Which of these 14 crystals that contain hafnium reaches a formation energy of -3.562 eV/atom, to within 0.100 eV/atom? Candidates were calculated one by one, r2SCAN in the unnamed plane-wave code. For reference, here is the mean nearest-neighbour distance of every candidate, taken from earlier calculations:

| candidate | structure | mean nearest-neighbour distance (Å) |
|---|---|---|
| Zr2HfO6 | P-3m1 | 2.1938 |
| HfTaAl4 | F-43m | 2.7305 |
| ZrHfTi2O8 | I-4 | 1.8940 |
| ZrHfTi2N4 | P4mm | 2.1109 |
| HfGe | Cmcm | 2.6588 |
| Hf2NbO6 | P-3m1 | 2.1722 |
| HfTiO4 | I4_1/a | 1.8929 |
| HfIn3N4 | Pm-3m | 2.3371 |
| ZrHfTiN3 | C2/m | 2.1950 |
| Zr2HfSnTe2O6 | Fmm2 | 2.1894 |
| HfVSi4 | Amm2 | 2.5011 |
| Ba2HfTiSe6 | Fm-3m | 2.7566 |
| HfNbN | P3m1 | 2.2193 |
| HfRuN | P3m1 | 2.1544 |

For crystals that contain hafnium, previous results show a trend: larger mean nearest-neighbour distance, mostly higher formation energy. The choice of candidates follows it.

Starting with Ba2HfTiSe6, the formation energy comes out as -1.754 eV/atom. The result is too high. HfVSi4, whose mean nearest-neighbour distance is 2.5011 Å and so smaller, gives -0.379 eV/atom. For HfVSi4 the value moved away from the target. The tendency with mean nearest-neighbour distance does not hold here. Since the value is too high, a smaller mean nearest-neighbour distance is needed. HfTiO4, with 1.8929 Å, gives -3.548 eV/atom. This crystal meets the target within the tolerance. Total: three runs.